# Determination of the pressure that sets the mean nearest-neighbour distance of Zn2SeS (P3m1)

The aim is to find the pressure at which Zn2SeS (P3m1) has a mean nearest-neighbour distance of 2.365 Å, within 0.001 Å. The mean nearest-neighbour distance is calculated with Stillinger-Weber in LAMMPS. The settings at which a run can be performed are 0, 1, 2 and 3 GPa, and no intermediate values are available.

A first calculation at 0 GPa gives 2.382 Å. 1 GPa is chosen next because the value so far is too high and pressure usually brings the atoms closer together. It gives 2.373 Å. A straight line through the two latest results gives about 1.9 GPa. The nearest setting that can be used is 2 GPa. It gives 2.365 Å. With this result inside the tolerance of the target, the search is complete.